The pressure is varied until the maximum zone-centre phonon frequency without LO shift of Sc4AlN5 (I4/mmm), calculated with r2SCAN in the unnamed plane-wave code, lies within 2 cm⁻¹ of 808 cm⁻¹. The choice is limited to 0, 2.5, 5, 7.5 and 10 GPa, since runs are possible only there.

At 0 GPa, the first run gives 792 cm⁻¹.
Too low at the end of the range: the first run leaves only one side to search. Running 5 GPa next gives 808 cm⁻¹.
This meets the target of 808 cm⁻¹ within the tolerance after two runs.